The task: find the thickness of a film with (001) faces at which HfO2 (P2_1/c) has a surface energy of 1.591 J/m², within 0.010 J/m². We calculate with PBE in CP2K. We restrict the search to 5.3, 7.9, 10.6 and 13.2 Å, since these are the only settings at which a run is possible.

We start with 10.6 Å and obtain 1.510 J/m². The result is below the target. To find the direction, we run at 7.9 Å as well, and obtain 1.425 J/m². The change goes the wrong way. On the other side, at 13.2 Å, we find 1.595 J/m². That meets the target: at 13.2 Å the value is 1.595 J/m².